To find the strain along [001] under uniaxial stress at which ScInN2 (P4/mmm) has a mean nearest-neighbour distance of 2.2775 Å (within 0.0008 Å), I did a series of PBE+D3(BJ)-ATM runs with the unnamed plane-wave code. The set-up only allows runs at 0, +1, +2 and +3 %, so I can't check any intermediate values.

To begin with I did a run at 0 % and got 2.2839 Å. The first run used a setting at one end of the range, and its result was too high. That leaves only the settings on one side, so I tried +1 % next, which gave 2.2779 Å. That falls within the tolerance, so no further runs were needed.